## Searching crystals of space group R3m that contain sulfur for a crystal of given band gap

Out of 10 crystals of space group R3m that contain sulfur, which has a band gap of 2.945 eV, within 0.050 eV? I computed candidates one after another with HSE06 in VASP. All structures had been relaxed with PBE before these runs.

The mean atomic mass is already known for each candidate:

```
candidate   mean atomic mass (u)
MnCdS2                     57.87
CdPbTeS                   119.82
Zn5Cd2Te6S                 96.38
NaScTeS                    56.90
In2CS                      68.43
ZnHgSeS                    94.25
CdHgS2                     94.28
Cu3AgSO                    57.76
Zn4CdTe2S3                 72.53
MgCdS2                     50.21
```

Among crystals of space group R3m that contain sulfur, those with a higher mean atomic mass have mostly had a smaller band gap in earlier results. That guides which candidate to try.

The first candidate is CdPbTeS, with a band gap of 1.454 eV. Too low. A lower mean atomic mass should help, so the next candidate is Zn4CdTe2S3, with a mean atomic mass of 72.53 u. It gives 1.252 eV. Zn4CdTe2S3 breaks the rule of thumb and moves away from the target. The mean atomic mass isn't everything. As the value fell short of the target, MgCdS2, whose mean atomic mass is lower at 50.21 u, was calculated next and gave 2.916 eV. This crystal fits, so the search stops.